## Target mean nearest-neighbour distance: a search through crystals of space group Pm-3m

Which of 11 crystals of space group Pm-3m reaches a mean nearest-neighbour distance of 2.00 Å? A deviation of up to 0.05 Å is accepted. The candidates are calculated one after the other, using PET-OMat-S in UPET 0.3.1.

The candidates and their known mean atomic masses are as follows.

```
candidate  mean atomic mass (u)
Al8Co3Ni                  37.61
La3ScBr3                 100.20
La3AlGe                  103.27
GaFe3C                    49.85
Al4Sb3As                  68.52
Li8TeS3                   23.28
BaB6                      28.88
ZrRu3C                    81.29
CoNi3H4                   29.88
Ti3GaN4                   33.67
Al8NiAg7                  64.35
```

The choice of candidates relies on earlier results for crystals of space group Pm-3m. There, the mean nearest-neighbour distance mostly rises with the mean atomic mass. Those with a higher mean atomic mass mostly have a larger mean nearest-neighbour distance.

The first candidate is ZrRu3C. Its mean nearest-neighbour distance comes out as 2.21 Å.

The value lies above the target. So the next candidate should have a lower mean atomic mass. Al4Sb3As is chosen, at 68.52 u. Its result is 2.83 Å.

The rule of thumb fails for Al4Sb3As. Its result lies further from the target. Other factors besides the mean atomic mass matter. Since the value is too high, BaB6 follows. Its mean atomic mass of 28.88 u is lower. The calculation gives 1.95 Å.

The tolerance is met. This crystal is the result of the search.